We search 11 crystals of four elements for one whose shear modulus equals 65.15 GPa within 3.00 GPa. Each candidate in turn gets a calculation with PBE in GPAW 26.7.0. Earlier calculations give the volume per atom of each candidate, as the following table lists.

```
candidate   structure  volume per atom (Å³)
LuYP2O8         I-4m2                12.085
Al2In2As3P       Pmm2                25.509
BaSrCa4F12       C2/m                15.502
Y4MgZnSe8       F-43m                27.838
MgZn2CdO4        P3m1                13.338
Sc2PBr2Cl        Pmmm                24.790
Sr2HfGeO6       Fm-3m                12.751
CaCdSeS          Pmm2                30.515
AlInSbP          P3m1                27.814
ZnSnAsP          Pmm2                24.634
TaMnAlRh        F-43m                14.210
```

Earlier results for crystals of four elements guide the search. In these crystals, the shear modulus is mostly lower when the volume per atom is larger.

The search starts with ZnSnAsP, whose shear modulus comes out as 34.37 GPa. Since the value is too low, we choose BaSrCa4F12, with a smaller volume per atom of 15.502 Å³. The calculation gives 30.02 GPa. Here the rule of thumb fails: BaSrCa4F12 moves away from the target, which shows that the volume per atom is only part of the picture. Since the value is too low, we choose LuYP2O8, with a smaller volume per atom of 12.085 Å³. The calculation gives 63.33 GPa. That matches the target of 65.15 GPa, and the search stops after three runs.